## Searching crystals of space group Cmmm that contain oxygen for a target band gap

One at a time, 10 crystals of space group Cmmm that contain oxygen are calculated with PBE in the unnamed code until one reaches a band gap of 3.55 eV, within 0.10 eV.

Known mean atomic masses of the candidates:

| candidate | mean atomic mass (u) |
|---|---|
| MgZn3O4 | 36 |
| Cd3O | 88 |
| Hf5PbO2 | 141 |
| ZrTi3O8 | 30 |
| CdSn2O3 | 66 |
| Si3GeO8 | 24 |
| Ti3SnO8 | 33 |
| BaZr2O5 | 50 |
| GeSn3O8 | 46 |
| HfSiO4 | 45 |

The choice draws on earlier results for crystals of space group Cmmm that contain oxygen: there, a higher mean atomic mass usually comes with a smaller band gap.

The first candidate is MgZn3O4, with a band gap of 1.19 eV.

Below the target. Next is ZrTi3O8, whose mean atomic mass is lower at 30 u, giving 1.95 eV.

A lower mean atomic mass should raise the result, so Si3GeO8 (24 u) follows and gives 3.57 eV.

The search ends here. This crystal meets the target of 3.55 eV.